The question here is which of 15 crystals that contain ruthenium reaches a formation energy of -1.80 eV/atom, give or take 0.10 eV/atom. We calculated the formation energy one candidate at a time, using HSE06 in VASP. From earlier calculations we already know the mean nearest-neighbour distance for every candidate. These values are shown here:

```
candidate     structure  mean nearest-neighbour distance (Å)
Co2RuMo          P4/mmm                                 2.55
Ba2ScRuO6         Fm-3m                                 2.15
Sr2RuBiO6         Fm-3m                                 2.17
Al2Ru              Fddd                                 2.56
RuGe          CsCl type                                 2.60
Ca2RuBiO6         Fm-3m                                 2.15
RuSi          CsCl type                                 2.51
Sr2ScRuO6          C2/m                                 2.07
NbCo2Ru          P4/mmm                                 2.59
Ca2LuRuO6          C2/m                                 2.04
NbRuSb     half-Heusler                                 2.65
Al2Ru      antifluorite                                 2.51
Ba2LuRuO6         Fm-3m                                 2.17
NbRuAs     half-Heusler                                 2.55
Ba2RuBiO6         Fm-3m                                 2.19
```

Our choice was guided by earlier results for crystals that contain ruthenium, where those with a larger mean nearest-neighbour distance mostly also have a higher formation energy.

First we calculated Ca2LuRuO6: -2.57 eV/atom. That falls short of the target. Moving to a larger mean nearest-neighbour distance, we tried Ba2RuBiO6 at 2.19 Å, which gives -1.89 eV/atom. This crystal fits the target of -1.80 eV/atom, and the search ends after two runs.